A target defect formation energy among palladium vacancies in crystals that contain platinum

The question was which of 9 palladium vacancies in crystals that contain platinum reaches a defect formation energy of 1.1 eV within 0.1 eV, and we answered it by calculating one candidate at a time with r2SCAN in the unnamed code.

Earlier calculations give the outward shift of the neighbours of each candidate, listed below.

| candidate | crystal structure | defect | mean outward shift of neighbours (Å) |
|---|---|---|---|
| Pd5PtSi3 | Amm2 | Pd vacancy (site 1 of 3), cell of 35 atoms | -0.06 |
| Pd2PtIrSi4 | Pm | Pd vacancy (next to 2 Pd, 2 Pt and 6 Si), cell of 31 atoms | -0.07 |
| PdPt3Si4 | Pm | Pd vacancy, cell of 31 atoms | -0.11 |
| NiPd2PtSi4 | Pm | Pd vacancy (next to 2 Pd, 2 Pt and 6 Si), cell of 31 atoms | -0.08 |
| FeNi4Pd2Pt | P4mm | Pd vacancy, cell of 31 atoms | -0.06 |
| Pd2Pt | P-3m1 | Pd vacancy (next to 9 Pd and 3 Pt), cell of 23 atoms | -0.03 |
| PdPtSiGe | Pmc2_1 | Pd vacancy, cell of 31 atoms | -0.09 |
| PdPt2 | I4/mmm | Pd vacancy, cell of 26 atoms | -0.05 |
| PdPt | P4/mmm | Pd vacancy, cell of 31 atoms | -0.06 |

Among palladium vacancies in crystals that contain platinum, a larger outward shift of the neighbours has mostly gone with a lower defect formation energy in earlier results, and this guides which candidate to try. Starting with the Pd vacancy in Pd5PtSi3, we obtain 1.5 eV. Since the result is too high, we chose the Pd vacancy in Pd2Pt, whose outward shift of the neighbours is larger at -0.03 Å, and obtained 1.0 eV. This is within the tolerance, so the crystal sought has been found after two runs.